# Setting the lattice parameter c of Ta2Nb3N5 (C2) through the choice of share of N replaced by As

At which share of N replaced by As does the lattice parameter c of Ta2Nb3N5 (C2) come to 4.20 Å, within 0.01 Å? This is determined with PBE in VASP 6.6.1. Runs exist for 0, 6.67, 10 and 20 % and for no other setting.

The first run, at 0 %, gives 4.14 Å.
The first run used an extreme setting and gave a value below the target, so only settings on one side remain. The next is 10 %, which gives 4.22 Å.
From a straight line through the last two results, the target lies at about 7.5 %. We run at 6.67 %, the nearest setting available, and obtain 4.19 Å.
The target of 4.20 Å is thus met within tolerance, after three runs.